# Finding the right band gap among crystals that contain selenium

Goal: find which of 9 crystals that contain selenium has a band gap of 1.46 eV, within 0.06 eV. We calculate the band gap one candidate at a time with LDA in GPAW 26.7.0. The crystal structures were relaxed beforehand with PBEsol.

We already have the mean atomic mass for all candidates, listed here:

| candidate | structure | mean atomic mass (u) |
|---|---|---|
| MgZnTeSe | Pmm2 | 74.06 |
| Hg2SeS | Cm | 128.05 |
| MgCd5Te3Se3 | P3m1 | 100.51 |
| HgSe2 | Pa-3 | 119.51 |
| WMoSe6 | P4mm | 94.20 |
| Sn2SeS3 | R-3m | 68.76 |
| Zn3Cd3SeS5 | P3m1 | 64.39 |
| Mg3ZnSe2S2 | P3m1 | 45.04 |
| MgHgTeSe | P3m1 | 107.87 |

Earlier results for crystals that contain selenium show that those with a higher mean atomic mass mostly have a smaller band gap, which helps pick the next candidate. First candidate: MgCd5Te3Se3, with a band gap of 0.18 eV. Below target. Next is Mg3ZnSe2S2, with a lower mean atomic mass (45.04 u). Result: 1.81 eV. From a straight line through the last two results, we'd want a mean atomic mass near 56.95 u. Zn3Cd3SeS5 comes nearest (64.39 u) and gives 1.05 eV. Search closed after three runs without a hit. Going by the results so far and the rule we used to steer the search, the crystal we want should have a mean atomic mass between 45.04 u and 64.39 u, but none of the remaining candidates falls in that window. The closest was Mg3ZnSe2S2, at 1.81 eV.